Which of 15 crystals of four elements has a mean nearest-neighbour distance of 2.65 Å, within 0.04 Å? The mean nearest-neighbour distance is calculated with PBEsol in VASP, one candidate at a time.

For all candidates, the mean atomic mass is known in advance:

| candidate | mean atomic mass (u) |
|---|---|
| Ta2NbWO8 (Pmmm) | 63.89 |
| Na2Cd3Se3S (R3m) | 72.46 |
| AlGaAsP (R3m) | 50.65 |
| SnPb4TeSe4 (R3m) | 139.10 |
| Sc2Al2GaN5 (R3m) | 28.36 |
| Y2ScIn5N8 (Pm) | 56.81 |
| CsNaPb2Br6 (P4/mmm) | 104.97 |
| Sc3Al3In2N8 (Cm) | 34.84 |
| Ti6AlInC2 (P4/mmm) | 45.30 |
| MgTi6AlC2 (P4/mmm) | 36.25 |
| NaLaSO (P4/nmm) | 52.49 |
| Sr4IrRuO8 (C2/m) | 55.13 |
| Ti2CrAl12Mo (P4/mmm) | 35.47 |
| Sr3Fe2Br2O5 (I4/mmm) | 51.20 |
| Sb2PBrO (P4/nmm) | 74.08 |

The choice is guided by earlier results for crystals of four elements, in which a higher mean atomic mass mostly coincides with a larger mean nearest-neighbour distance. For the first candidate, MgTi6AlC2, the mean nearest-neighbour distance comes out as 2.25 Å. Being below the target, this calls for a higher mean atomic mass. Na2Cd3Se3S, at 72.46 u, gives 2.63 Å. This crystal satisfies the tolerance and is the one looked for, and the search concludes after two runs.